Adjusting biaxial strain in the (0001) plane to reach a set minimum direct gap for AlGaIn2O6 (R3)

The minimum direct gap of AlGaIn2O6 (R3) is to be brought to 2.15 eV (tolerance 0.02 eV) by varying the biaxial strain in the (0001) plane. Each run uses PBEsol in Quantum ESPRESSO. Available settings for the runs: 0, +1, +2 and +3 %. No other values can be run.

First run at 0 %: 2.33 eV.
The starting setting was the end of the available range, and its value was too high. The search can move in one direction only. Next: +2 %, giving 2.15 eV.
The target was 2.15 eV, and this result is within tolerance. Done.